## Films with (100) faces screened for a given band gap

Among 13 films with (100) faces, we looked for a crystal with a band gap of 4.088 eV, within 0.200 eV. Each candidate was calculated separately with r2SCAN in VASP 6.6.1.

For each candidate, the mean nearest-neighbour distance was available from previous calculations. These values are listed here.

| candidate | crystal structure | film | mean nearest-neighbour distance (Å) |
|---|---|---|---|
| Li2CN2(100) | I4/mmm | 7.3 Å | 1.54 |
| BeO(100) | P4_2/mnm | 11.5 Å | 1.58 |
| Ti2Ag2SiGe(100) | Pmn2_1 | 7.6 Å | 2.55 |
| NaSbO3(100) | Pnma | 8.2 Å | 2.00 |
| TaNO(100) | P2_1/c | 9.8 Å | 1.98 |
| YClO(100) | P4/nmm | 7.7 Å | 2.41 |
| TiWO4(100) | Pmn2_1 | 8.5 Å | 1.88 |
| GaIn4As5(100) | I-4 | 14.2 Å | 2.59 |
| CdHg4Te5(100) | I-4m2 | 9.2 Å | 2.78 |
| CO2(100) | P4_12_12 | 8.1 Å | 1.31 |
| AlAg3(100) | Pmmn | 9.2 Å | 2.82 |
| Al2Ni(100) | C2/m | 12.8 Å | 2.49 |
| TaAs2(100) | C2/m | 8.1 Å | 2.61 |

Earlier results for films with (100) faces showed that those with a larger mean nearest-neighbour distance mostly had a smaller band gap, and this guided the choice of candidates. AlAg3(100) was taken first, and its band gap came out at 0.000 eV. With the result too low, we chose NaSbO3(100), whose mean nearest-neighbour distance of 2.00 Å was smaller. Its calculation gave 1.508 eV. That was too low, so a crystal with a smaller mean nearest-neighbour distance came next: Li2CN2(100), whose mean nearest-neighbour distance was 1.54 Å. It gave 4.093 eV. This was the crystal we had been looking for, and the search ended there.